For YScN2 (C2/m), we search for the strain along [010] under uniaxial stress that brings the band gap to 0.539 eV within 0.010 eV. Each run is an LAK calculation in VASP. Structural relaxation was done beforehand with r2SCAN. Only the settings -4.5, -3, -1.5 and 0 % can be computed, and the search is restricted to these values.

Our starting point is 0 %, which gives 0.676 eV. Because the first run already sat at the end of the range and came out too high, every remaining setting lies on one side of it. We therefore continued with -1.5 % and obtained 0.628 eV.

Drawing a straight line through the last two results, we expect the target at about -4.3 %. The nearest setting we can use is -4.5 %, and it gives 0.440 eV. A straight line through the last two runs reaches the target at about -2.9 %. The nearest available setting is -3 %, which gives 0.544 eV. That is close enough to the target of 0.539 eV, and the search stops after four runs.

All runs from this section are summarised below, listed in the order in which they were done.

```
strain (%)  band gap (eV)
0                   0.676
-1.5                0.628
-4.5                0.440
-3                  0.544
```